Aim: find which of 11 elemental crystals reaches a transverse speed of sound of 8.8 km/s, give or take 0.1 km/s. Method SevenNet-0, program SevenNet 0.13.0, one crystal at a time.

Earlier calculations give the following mean nearest-neighbour distance for the candidates:

| candidate | mean nearest-neighbour distance (Å) |
|---|---|
| Pt (fcc) | 2.81 |
| Rh (fcc) | 2.72 |
| Ti (hcp) | 2.89 |
| Pd (hcp) | 2.80 |
| Sb (bcc) | 3.28 |
| Sn (diamond) | 2.88 |
| C (diamond) | 1.55 |
| As (Pm-3m) | 2.73 |
| Si (diamond) | 2.37 |
| Mo (bcc) | 2.74 |
| Al (fcc) | 2.86 |

I go by a trend from earlier results for elemental crystals: the ones with a larger mean nearest-neighbour distance mostly have a lower transverse speed of sound. Run 1 is Ti, giving 1.4 km/s. The result is too low. Next is Si, with a mean nearest-neighbour distance of 2.37 Å, which is smaller. It gives 4.7 km/s. Drawing a straight line through the last two points, I expect the target near a mean nearest-neighbour distance of 1.72 Å. I take C (1.55 Å) and get 8.8 km/s. That is the one. I stop here.